Below, the biaxial strain in the (001) plane is varied for BaTa2PbO6 (P4/mmm) until its in-plane stress lies within 0.9 GPa of 7.3 GPa. The calculations were done in VASP 6.6.1 with PBEsol. Results can be looked up for the settings -2, -1, +1 and +2 %, but not for any intermediate setting.

At -2 %, the first run gives -9.8 GPa. We know that more stretching needs more tensile stress. With the value too low, the next run uses -1 % and gives -4.6 GPa.

From a linear estimate based on the last two runs, the target should lie at about +1.3 %. Running at +1 %, the closest available setting, gives 4.1 GPa. A linear estimate from the last two runs puts the target near +1.7 %. We use the closest available setting, +2 %, and get 7.7 GPa. Since this is within the tolerance, the search is complete.

The runs described so far are summarised below, in the order in which they were made.

| strain (%) | in-plane stress (GPa) |
|---|---|
| -2 | -9.8 |
| -1 | -4.6 |
| 1 | 4.1 |
| 2 | 7.7 |